Among 15 crystals of space group P-4m2, a crystal is sought with a band gap of 3.5 eV, within a tolerance of 0.1 eV. The band gap of each candidate is calculated in turn with rSCAN, using GPAW 26.7.0. Relaxation of the crystal structures was carried out in advance with PBEsol. The table below gives the mean atomic mass of every candidate, which is known in advance.

```
candidate   mean atomic mass (u)
Si2GeC                      35.2
Ga2AsN                      57.1
LaNbO4                      49.3
AlInP2                      50.9
InAuSb2                    138.8
LuNbO4                      55.3
InNiSb2                    104.3
InAlN2                      42.5
Zn4Te3Se                    90.4
ScNbO4                      33.6
Nb2Co2SnPb                 104.9
GaAlN2                      31.2
HfTiNi2Si2                  66.7
YNbO4                       41.0
TiAlTlAs2                   85.8
```

For crystals of space group P-4m2, earlier results suggest that a higher mean atomic mass usually accompanies a smaller band gap, and the candidates are chosen with this in mind. For AlInP2, the first candidate, the calculation yields 1.9 eV. Since the value falls short of the target, the next candidate should have a lower mean atomic mass. The choice falls on GaAlN2 (31.2 u), which gives 3.5 eV. After two runs, GaAlN2 is found to meet the target, with 3.5 eV.